### Selection of a crystal by minimum optical phonon frequency from crystals of space group P-43m that contain antimony

The question is which of 11 crystals of space group P-43m that contain antimony has a minimum optical phonon frequency of 52.81 cm⁻¹, within 2.00 cm⁻¹. The minimum optical phonon frequency is calculated with PBE in VASP, one candidate at a time. Values of the bulk modulus from earlier calculations are available for all candidates and are given in the table.

```json
[
  {"candidate": "Al4Sb3As", "bulk modulus (GPa)": 53.0},
  {"candidate": "Zr4Co4Sb3P", "bulk modulus (GPa)": 140.6},
  {"candidate": "In4SbP3", "bulk modulus (GPa)": 51.3},
  {"candidate": "Ga4Sb3P", "bulk modulus (GPa)": 50.1},
  {"candidate": "In4Sb3P", "bulk modulus (GPa)": 40.8},
  {"candidate": "Zr4Co4Sb3As", "bulk modulus (GPa)": 138.2},
  {"candidate": "GaIn3Sb4", "bulk modulus (GPa)": 38.4},
  {"candidate": "Zr4Co4BiSb3", "bulk modulus (GPa)": 131.5},
  {"candidate": "Al3InSb4", "bulk modulus (GPa)": 46.3},
  {"candidate": "Al4Sb3P", "bulk modulus (GPa)": 55.8},
  {"candidate": "Al4SbAs3", "bulk modulus (GPa)": 61.7}
]
```

Among crystals of space group P-43m that contain antimony, a higher bulk modulus has in earlier results mostly gone with a higher minimum optical phonon frequency, which served as a guide in choosing the next candidate.

The first candidate is Al4Sb3As, whose minimum optical phonon frequency comes out as 69.11 cm⁻¹. As the value is above the target, GaIn3Sb4 is chosen next for its lower bulk modulus of 38.4 GPa, and it gives 34.10 cm⁻¹. A linear estimate from the two latest results places the target near a bulk modulus of 46.2 GPa. The nearest remaining crystal is Al3InSb4 (46.3 GPa), which yields 51.82 cm⁻¹. Its result meets the target of 52.81 cm⁻¹ within the tolerance, which identifies it as the crystal sought.